Target: a product of resistivity and mean free path of 9.335 ×10⁻¹⁶ Ω m² for CuPd (CsCl type), tolerance 0.040 ×10⁻¹⁶ Ω m². Variable: biaxial strain in the (110) plane. Calculations: PBEsol in VASP. Calculations can be carried out for -1.5, 0, +1.5 and +3 % only, and at no other setting.

At 0 %, the first result is 8.779 ×10⁻¹⁶ Ω m².

The result is below the target. A second run at +3 % is needed to see which way to go, and it gives 9.345 ×10⁻¹⁶ Ω m². This satisfies the tolerance, so no further runs are needed. Total: two runs.